Strain along [0001] under uniaxial stress required for a target minimum direct gap in AlIn2P3 (P3m1)

At which strain along [0001] under uniaxial stress does the minimum direct gap of AlIn2P3 (P3m1) reach 1.01 eV, within 0.01 eV? Calculations with PBE in GPAW answer this. The available settings are limited to -1.6, -0.8, 0, +0.8 and +1.6 %.

The run at -0.8 % comes first and gives 1.13 eV. With the result too high and only one run so far, a second is made at +0.8 %: 1.01 eV. The target of 1.01 eV is met within the tolerance, and the search is complete.